We looked for a crystal among 10 crystals that contain copper whose density is 5.707 g/cm³, with a tolerance of 0.200 g/cm³. Each candidate was calculated in turn with PBE+D3 in VASP 6.6.1. Here is the mean atomic mass of each candidate, which is known before the search starts.

\begin{tabular}{lrr}
\hline
candidate & structure & mean atomic mass (u) \\
\hline
GaCuO2 & P3m1 & 41.32 \\
Cu2ZnSnS4 & Pmn2\_1 & 54.93 \\
Al2Cu & antifluorite & 39.17 \\
Cu3P & P6\_3/mmc & 55.40 \\
GaInCu2O4 & P-3m1 & 46.95 \\
CuAgO & Cmme & 62.47 \\
CsCuCl3 & cubic perovskite & 60.56 \\
Zn2CuAu & Heusler & 97.82 \\
Cu6SnSb & Pmm2 & 77.72 \\
InCuO2 & P6\_3/mmc & 52.59 \\
\hline
\end{tabular}

Earlier results for crystals that contain copper show that those with a higher mean atomic mass mostly have a higher density. We used this to guide which candidate to try.

We started with Cu3P, which gives 7.510 g/cm³. The value is above the target, so we picked GaCuO2, which has a lower mean atomic mass (41.32 u). Its result is 5.584 g/cm³. Since this is within the tolerance of the target, we can stop here.